Which of 14 sheets that contain sulfur has an electron affinity of 3.86 eV, within a tolerance of 0.07 eV? To answer this, the electron affinity is computed for each candidate in turn with PBEsol in Quantum ESPRESSO.

The table below lists the band gap of every candidate, taken from earlier calculations.

| candidate | band gap (eV) |
|---|---|
| Tl2S | 1.3 |
| Pt2SnTe4S2 | 1.1 |
| BiPS3 | 0.7 |
| NbReS4 | 1.4 |
| Sn4TeSeS2 | 0.8 |
| GaBiS3 | 1.7 |
| Al3GaTe2SeS | 1.7 |
| TaReS4 | 1.4 |
| ZrHf3S12 | 1.0 |
| Pt2SnSe4S2 | 1.7 |
| WMoSeS3 | 1.8 |
| CrSBr | 0.4 |
| VReS4 | 1.3 |
| GeSnBi4S8 | 0.5 |

Earlier results for sheets that contain sulfur show that those with a larger band gap mostly have a smaller electron affinity, and this tendency guides the choice of candidates.

The search begins with TaReS4, for which the calculation gives 4.37 eV. This result is too high, so a crystal with a larger band gap is taken next: WMoSeS3, whose band gap is 1.8 eV. It gives 3.86 eV. This crystal is therefore the one sought, and the search concludes.